### Search for a prescribed band gap among crystals that contain germanium

Among 14 crystals that contain germanium, we seek one with a band gap of 3.267 eV ± 0.100 eV, computing candidates in turn with revPBE using ABINIT. Structures were relaxed beforehand with PBE. For guidance, the mean atomic mass of each candidate is listed:

| candidate | structure | mean atomic mass (u) |
|---|---|---|
| Zr2HfGeO8 | Cm | 46.80 |
| Si3Ge | R3m | 39.22 |
| PtGe | Pnma | 133.86 |
| PdPtGe2 | Pmc2_1 | 111.69 |
| HfSi2GeO8 | I-4m2 | 36.27 |
| HfGeSn2O8 | Cm | 51.38 |
| SiGeSn2 | Imm2 | 84.53 |
| HfGeO4 | P-4m2 | 52.52 |
| Ge2SnPb | R3m | 117.79 |
| SiGe2Pb | R3m | 95.14 |
| Si5Ge8Sn3 | Cm | 67.35 |
| Mg2GeSnO6 | R3 | 33.59 |
| Mg2TiGeO6 | R3 | 26.51 |
| SiGe | Imm2 | 50.36 |

Guided by earlier results, in which crystals that contain germanium with a higher mean atomic mass mostly show a smaller band gap, the search proceeds accordingly.

For HfSi2GeO8, the first candidate, the band gap is 1.342 eV. This is too low, so a crystal with a lower mean atomic mass follows: Mg2TiGeO6 (26.51 u), giving 3.257 eV. This crystal is the one sought, and the search ends.